The task is to determine the biaxial strain in the (001) plane that brings the density of Cr2WB3 (Amm2) to 9.651 g/cm³ within 0.030 g/cm³. All runs use PBEsol in VASP. Only the settings -2, -1, 0, +1 and +2 % can be run.

The first run, at 0 %, gives 9.926 g/cm³. Status: too high. Because stretching a crystal usually lowers its density, the search moves to +1 %, which yields 9.796 g/cm³. From a straight line through the two latest results, the target falls at roughly +2.1 %. The closest available setting is +2 %. It yields 9.665 g/cm³. This is within tolerance of the target, and the search ends.